Finding the strain along [110] under uniaxial stress that gives InAg3 (Cu3Au type) a chosen volume per atom

Calculations with vdW-DF-cx in SIESTA seek the strain along [110] under uniaxial stress at which the volume per atom of InAg3 (Cu3Au type) equals 18.210 Å³, within 0.007 Å³. The possible settings are -1.2, 0, +1.2 and +2.4 %. Values between them were not calculated.

The first run is made at +2.4 %. The result is 18.251 Å³.
So far the value was too high. The search moved to 0 % because stretching a crystal usually gives it more volume. This run gave 18.169 Å³.
The last two runs define a straight line. It meets the target at about +1.2 %. The next run is at +1.2 %, the nearest setting. The result is 18.210 Å³.
This is close enough to the target. The search took three runs in all.